Sought: the pressure that brings the lattice parameter a of PtRu9 (P-6m2) to 2.687 Å, within 0.001 Å. Each run uses PBEsol in the unnamed code. Only the settings 0, 1.5, 3 and 4.5 GPa are available for calculation, and no values in between can be run.

The first run, at 3 GPa, gives 2.691 Å. It is known that pressure usually shortens the lattice parameters. Because the current value is too high, the next run used 4.5 GPa and obtained 2.687 Å. This is within the tolerance. The search is complete after two runs.